### Searching films that contain tellurium for a target ionisation energy

The task is to find, among 12 films that contain tellurium, one with an ionisation energy of 6.34 eV, to within 0.07 eV. Each candidate needs its own HSE06@PBE calculation in GPAW 26.7.0. All calculations use geometries relaxed beforehand with PBE. For each candidate we already know the band gap from previous calculations, as the table shows.

```
candidate,crystal structure,film,band gap (eV)
MgTe(10-10),wurtzite,8.0 Å,3.24
GaTlTeSe(100),P4/mbm,12.7 Å,1.06
Na2Te(110),antifluorite,7.8 Å,2.57
Pb3Te2Se(10-10),P-3m1,3.9 Å,0.59
Zn3TeSeS(010),Cm,8.2 Å,2.90
TeO2(010),P2_12_12_1,5.1 Å,4.47
Ge2SnTe2Se(010),Cm,4.2 Å,1.18
Cd3Te2Se(11-20),P3m1,4.6 Å,2.59
SnPbTeS(11-20),R3m,6.6 Å,0.79
Y2Te2O(11-20),P-6m2,4.0 Å,1.68
Ge3TeSeS(010),Cm,10.0 Å,1.10
Pb2TeSe(11-20),R-3m,9.0 Å,1.50
```

We pick candidates with a simple rule that holds for films that contain tellurium: a larger band gap usually comes with a higher ionisation energy. First you compute GaTlTeSe(100) and get 5.79 eV. Too low, so you choose Y2Te2O(11-20), whose band gap is larger at 1.68 eV. The calculation gives 4.66 eV. The result for Y2Te2O(11-20) moves away from the target, against the rule of thumb, so the band gap is not all that counts. The search continues. To raise the value, you take TeO2(010), with a larger band gap (4.47 eV), and obtain 6.90 eV. Since the value exceeds the target, MgTe(10-10) comes next, with a smaller band gap of 3.24 eV. It gives 6.33 eV. The value is close enough to 6.34 eV, so this crystal is the answer.